The task is to find the biaxial strain in the (0001) plane at which Ga5Co2Ru3 (R-3m) has a mean nearest-neighbour distance of 2.532 Å, to within 0.003 Å. The calculations use SevenNet-0 in SevenNet 0.13.0. Only the following settings are available for runs: -1.5, 0, +1.5 and +3 %.

At 0 %, the starting point, the result is 2.518 Å. The first value lies below the target. To learn which way to move, we add a run at +1.5 %, giving 2.498 Å. A straight line through the last two runs reaches the target at about -1.1 %. The nearest available setting is -1.5 %, which gives 2.531 Å. That is within the tolerance, and the search is complete.